# The strain along [001] under uniaxial stress that gives ZnGeAs2 (I-42d) a chosen volume per atom

At which strain along [001] under uniaxial stress does the volume per atom of ZnGeAs2 (I-42d) reach 23.236 Å³? A deviation of 0.010 Å³ is allowed. The runs use PBE in GPAW. The settings at which a calculation may be performed are restricted to -3, -2, -1 and 0 %.

The first result is 23.403 Å³. It comes from the run at −1 %.

So far the result was too high. It is known that stretching a crystal usually gives it more volume. That pointed to −3 % as the next setting. The run gave 23.241 Å³.

This is within the tolerance. The search ends here.